Choosing the biaxial strain in the (111) plane that gives V6AlSb (Pm-3) a wanted density

The question is at which biaxial strain in the (111) plane the density of V6AlSb (Pm-3) reaches 6.636 g/cm³, within 0.010 g/cm³. Calculations with PBE in VASP answer it. Calculations are available only at -3, -1.5, 0, +1.5 and +3 %.

The first run is at 0 %. It gives 6.502 g/cm³. The current value is too low. From physics, stretching a crystal usually lowers its density. The search therefore moves to −3 %. This run gives 6.634 g/cm³. The target of 6.636 g/cm³ is met at −3 %, with 6.634 g/cm³.